### Matching a given work function among films with (0001) faces

The aim is to find which of 12 films with (0001) faces has a work function of 5.154 eV, within 0.050 eV. The work function is calculated for one candidate at a time with LDA in VASP. Earlier calculations give the following values of mean nearest-neighbour distance for the candidates.

| candidate | crystal structure | film | mean nearest-neighbour distance (Å) |
|---|---|---|---|
| Fe3Ge(0001) | P6_3/mmc | 8.1 Å | 2.4258 |
| In2Ni2Ge(0001) | – | 10 Å, Ge at the surface | 2.5035 |
| FeNi(0001) | – | 8 Å, Fe at the surface | 2.4116 |
| GaP(0001) | R-3m | 12.6 Å | 2.3006 |
| Mg3Zn3Sn2(0001) | – | 10 Å, Zn at the surface | 2.8197 |
| Mg3In3Sn2(0001) | – | 10 Å, In at the surface | 3.0485 |
| Ge(0001) | hcp | 5.0 Å | 2.7878 |
| Ni(0001) | hcp | 16.1 Å | 2.4120 |
| Ni3Sn(0001) | P6_3/mmc | 4.2 Å | 2.4450 |
| MoSi2(0001) | P6_222 | 8.8 Å | 2.4746 |
| Te(0001) | P3_121 | 8.0 Å | 2.9639 |
| Ti3Pb(0001) | P6_3/mmc | 9.4 Å | 2.7495 |

The choice was guided by a trend found in earlier results for films with (0001) faces: where the mean nearest-neighbour distance is larger, the work function is mostly smaller.

The first calculation, for Ti3Pb(0001), yields a work function of 4.509 eV.

This result is too low, so a crystal with a smaller mean nearest-neighbour distance is taken next: FeNi(0001), with 2.4116 Å. It gives 5.653 eV.

A straight line through the last two results puts the target at a mean nearest-neighbour distance of about 2.5590 Å. Of the remaining candidates, In2Ni2Ge(0001) comes nearest, with 2.5035 Å, and gives 4.930 eV.

The straight line through the two latest results indicates a mean nearest-neighbour distance of about 2.4750 Å. Among those left, MoSi2(0001), at 2.4746 Å, is nearest. It yields 4.472 eV.

For MoSi2(0001), the value departs from the target against the expected trend. This shows that other factors besides the mean nearest-neighbour distance play a part. The search continues. Since the result is too low, Ni(0001) is chosen next for its smaller mean nearest-neighbour distance of 2.4120 Å. Its calculated value is 5.514 eV.

By a straight line through the last two points, the target corresponds to a mean nearest-neighbour distance of about 2.4336 Å. Fe3Ge(0001), with 2.4258 Å, is the closest of the remaining crystals and gives 5.121 eV.

Its value lies within the tolerance, and it is thus the crystal sought.